Bulk modulus of GaSb (zinc blende) as a function of biaxial strain in the (001) plane

The task for GaSb (zinc blende) is to find the biaxial strain in the (001) plane that brings its bulk modulus to 46 GPa, within 1 GPa, using PBEsol calculations in Quantum ESPRESSO 7.5. Runs can be done at -2.4, -1.2, 0, +1.2 and +2.4 % only.

The search starts at +1.2 %, which gives 49 GPa.
Above target so far. To find out which way to go, the next run is at −1.2 % and gives 55 GPa.
From the last two runs, a linear estimate gives roughly +2.4 %. The closest setting that can be run is +2.4 %, and it yields 46 GPa.
Close enough to 46 GPa. Done after three runs.

All runs described above are listed below in the order they were made.

```
strain (%),bulk modulus (GPa)
1.2,49
-1.2,55
2.4,46
```